This section determines the biaxial strain in the (001) plane at which ScN (rock salt) has a volume per atom of 11.589 Å³, to within 0.030 Å³, using PBE calculations in GPAW 26.7.0. I could run the calculations only at the following settings: -1, 0, +1 and +2 %.

The first run, at -1 %, gave 11.271 Å³. It is known that stretching a crystal usually gives it more volume. Because the current value was too low, this pointed to 0 % as the next setting, and the run there gave 11.438 Å³.

The last two runs, joined by a straight line, point to about +0.9 %. I therefore calculated at +1 % and obtained 11.607 Å³. The result meets the target of 11.589 Å³ within the tolerance, which ended the search after three runs.